**Search over biaxial strain in the (001) plane for a chosen band gap of Al2O3 (C2/m)**

Calculations with PBEsol in Quantum ESPRESSO were used to find at which biaxial strain in the (001) plane the band gap of Al2O3 (C2/m) came to 4.59 eV, within 0.02 eV. The runs were restricted to the following settings: -1.6, -0.8, 0, +0.8 and +1.6 %.

The first run, at 0 %, gave 4.52 eV. Because the value was too low and the direction of change was not yet known, −1.6 % was tried next, with a result of 4.68 eV. The straight line through the two most recent results crossed the target near −0.70 %. At −0.8 %, the nearest available setting, the result was 4.60 eV. This lay within the tolerance, and no further settings were tried.